The aim is to find which of 10 crystals that contain yttrium has an effective electron mass of 0.155 mₑ, within 0.020 mₑ. The effective electron mass is calculated with PBE in CP2K, one candidate at a time. Before the calculations, each structure was relaxed with PBEsol. The table lists the band gap of the candidates, taken from earlier calculations.

| candidate | band gap (eV) |
|---|---|
| YGa2InO6 (P-3m1) | 1.9 |
| Y4TaNb2SbO16 (C2) | 3.3 |
| YSc2AlGa4N8 (I-4m2) | 1.8 |
| Y3AlGa2In2N8 (Cm) | 1.3 |
| LaYAl2O6 (I-42m) | 3.6 |
| Y2ScInN4 (R-3m) | 0.8 |
| YAlGaInO6 (R3) | 3.0 |
| YGaN2 (P3m1) | 1.0 |
| Y3Ga3In2N8 (Cm) | 1.2 |
| Ba2YNbO6 (Fm-3m) | 3.0 |

Among crystals that contain yttrium, a larger band gap has mostly gone with a larger effective electron mass in earlier results. The search uses this as a guide.

The effective electron mass of LaYAl2O6, the first candidate, comes out as 0.586 mₑ. To lower the result, YAlGaInO6 is chosen for its smaller band gap of 3.0 eV. It gives 0.326 mₑ. The result is too high. Next is YSc2AlGa4N8, whose band gap is smaller (1.8 eV), giving 0.254 mₑ. The value is above the target. A candidate with a smaller band gap, Y3AlGa2In2N8 at 1.3 eV, gives 0.193 mₑ. A straight line through the last two results puts the target at a band gap of about 1.0 eV. Of those left, YGaN2 comes nearest (1.0 eV) and gives 0.143 mₑ. The result meets the target of 0.155 mₑ within tolerance, and the search ends with this crystal after five runs.